**Biaxial strain in the (110) plane and the maximum zone-centre phonon frequency without LO shift of TaIrGe (half-Heusler): locating a target value**

The task is to find the biaxial strain in the (110) plane at which TaIrGe (half-Heusler) has a maximum zone-centre phonon frequency without LO shift of 206.7 cm⁻¹. A deviation of 0.5 cm⁻¹ is allowed. Each run is a calculation with PBEsol, done in the unnamed code. The runs can be done at -2, -1, 0, +1 and +2 %. No other settings are possible.

First, a run at −1 %. This gives 216.9 cm⁻¹. We are too high, but one run cannot show the way. The next run is at −2 %. It gives 225.1 cm⁻¹.

Fit a straight line to the last two points. The target falls at about +0.2 %. So the next run is at 0 %. It gives 209.2 cm⁻¹. This is closer, but the target is not yet reached. We go further, to +2 %. There we get 206.9 cm⁻¹. This meets the target of 206.7 cm⁻¹ within the tolerance. The search took four runs.